## LaPb3 (Cu3Au type): finding the right share of Pb replaced by Sn for a target formation energy

We want the formation energy of LaPb3 (Cu3Au type) at −0.561 eV/atom, within 0.010 eV/atom, and need the share of Pb replaced by Sn that gets us there. Method: PBEsol, program: VASP. The available settings are limited to 0, 33.3, 66.7 and 100 %, and the answer must be sought among these.

First run at 66.7 %: −0.592 eV/atom. Too low so far. To see which direction helps, a second run at 100 %: −0.654 eV/atom.

Wrong way. A run at 33.3 %, on the opposite side, gives −0.539 eV/atom. So the available settings skip over the target: 33.3 % and 66.7 % are adjacent, their results straddle −0.561 eV/atom, and both are outside the tolerance. Closest is 33.3 % at −0.539 eV/atom. Linear interpolation between them suggests about 47 %.